For AlSb (wurtzite), the aim is a volume per atom of 28.107 Å³, within 0.100 Å³, by adjusting the biaxial strain in the (0001) plane. Each run is calculated with PBE+D4 in CP2K. No settings other than -2.4, -1.2, 0, +1.2 and +2.4 % were accessible to the calculations.

At 0 %, the first run yields 29.125 Å³. Since stretching a crystal usually gives it more volume and the present value is too high, -1.2 % is the natural next setting. It yields 28.597 Å³. A straight line through the last two runs reaches the target at about -2.3 %. The nearest available setting, -2.4 %, gives 28.075 Å³. With this value inside the tolerance, no further runs are needed.